Which of 11 crystals of space group Pm has a bulk modulus of 117.35 GPa, within 7.00 GPa? Candidates were calculated one after another with PET-OMat-S in UPET 0.3.1. Values of the volume per atom from earlier calculations are available for all candidates and are collected in the table below.

\begin{tabular}{lr}
\hline
candidate & volume per atom (Å³) \\
\hline
Pt2Ru2Si3Ge & 14.767 \\
HfTi7Si7Ge & 15.400 \\
Mn3Fe2Ni4Pt3 & 12.009 \\
TiTa2Nb3C6 & 11.175 \\
Al2Ga3In3As8 & 25.806 \\
TaNb2MoAs8 & 18.168 \\
Zr2HfNbW4Si8 & 15.594 \\
HfV3Si4 & 14.223 \\
TaNbN2 & 11.687 \\
ZrTi2WSi4 & 15.320 \\
Zr3VRuMoSi3 & 16.432 \\
\hline
\end{tabular}

Guided by earlier results for crystals of space group Pm, candidates were chosen on the basis that a larger volume per atom mostly goes with a lower bulk modulus among them. Starting with Zr3VRuMoSi3, we obtain a bulk modulus of 164.52 GPa. Next, TaNb2MoAs8 was chosen for its larger volume per atom of 18.168 Å³, since the previous value was too high. It yields 115.95 GPa. Since its value matches the target of 117.35 GPa within the tolerance, this crystal is the one that was looked for.